Which biaxial strain in the (0001) plane gives CaCN2 (R-3m) an in-plane stress of 1.127 GPa, to within 0.100 GPa? PBEsol runs in CP2K 2026.2 settle this. The accessible settings are limited to -1, -0.5, +0.5 and +1 %.

At -1 % the first run gives -1.118 GPa. -0.5 % is chosen next, because the value is too low and more stretching needs more tensile stress. It gives -0.546 GPa. Drawing a straight line through the last two results puts the target near +0.96 %. The run at +1 %, the nearest setting, gives 1.071 GPa. The result is close enough to 1.127 GPa, and the search is complete after three runs.